Our task is to find a crystal. It should have a formation energy of -1.4624 eV/atom, within 0.1000 eV/atom. The candidates are 13 crystals of three elements, and we calculate them one by one with PBEsol in VASP.

For each candidate, the mean nearest-neighbour distance has been calculated before. These values are collected below.

| candidate | mean nearest-neighbour distance (Å) |
|---|---|
| NaScO2 (I4_1/amd) | 2.12 |
| Zr2NbN3 (P-6) | 2.17 |
| Ga4InSb5 (I-4m2) | 2.67 |
| FeCo2Ni4 (R-3m) | 2.44 |
| BiPO4 (Cmmm) | 1.81 |
| NiPtSi2 (Pmn2_1) | 2.34 |
| Ti3SiSe8 (C2/m) | 2.48 |
| SnSiO4 (Pnc2) | 1.79 |
| Ni4RuSi10 (R-3m) | 2.33 |
| TiRu5W4 (P4/mmm) | 2.68 |
| SnSO (P2_13) | 2.30 |
| TiNbSi4 (Pmma) | 2.50 |
| ScTiO3 (cubic perovskite) | 2.06 |

Earlier work on crystals of three elements gives us a hint. If the mean nearest-neighbour distance is larger, the formation energy is mostly higher as well. We follow this hint when choosing. Our first choice is SnSO. For it we obtain -0.8890 eV/atom. The result is above what we want. We turn to NaScO2, which has a smaller mean nearest-neighbour distance of 2.12 Å. Its calculation gives -2.8569 eV/atom. This falls short of the target. Next we look for a larger mean nearest-neighbour distance. We take Zr2NbN3, whose mean nearest-neighbour distance is 2.17 Å. It yields -1.5236 eV/atom. Here we have found the crystal we were looking for. No more candidates need checking.